## Maximum lasting d-shell moment of crystals of space group P4/mmm: search for a target value

Calculations with PBEsol+DMFT in w2dynamics determine the maximum lasting d-shell moment of 13 crystals of space group P4/mmm, one at a time, until one comes to 4.525 μB, within 0.200 μB. All calculations use crystal structures relaxed previously with r2SCAN. DMFT describes the paramagnet at 600 K. Earlier calculations give the maximum instantaneous d-shell moment for every candidate, as listed below.

```
candidate  max. instantaneous moment of a d shell (μB)
TiAlN2                                            1.43
InAu2Pd                                           0.64
Mn4Ga5Ni                                          3.15
Ti2AlW                                            1.61
SrCuO2                                            0.75
CoW                                               1.47
VWC2                                              1.79
NbAl5Ni4                                          1.72
Ca2Cr2O5                                          2.99
SrLuFe2O5                                         4.15
RuSi2                                             1.39
TaFePb2O6                                         4.69
NbCo6Mo                                           1.76
```

The choice among crystals of space group P4/mmm is guided by earlier results. Within crystals of space group P4/mmm, a larger maximum instantaneous d-shell moment mostly comes with a larger maximum lasting d-shell moment.

1. For Ca2Cr2O5, the first candidate, the maximum lasting d-shell moment comes out as 2.830 μB.
2. The target lies above this value, so SrLuFe2O5, at a larger maximum instantaneous d-shell moment of 4.15 μB, is calculated next: 4.088 μB.
3. Linear estimation places the target at a maximum instantaneous d-shell moment near 4.55 μB. Among the candidates left, TaFePb2O6 lies nearest, at 4.69 μB, and its result is 4.656 μB.

This is the crystal that was looked for, and the search ends.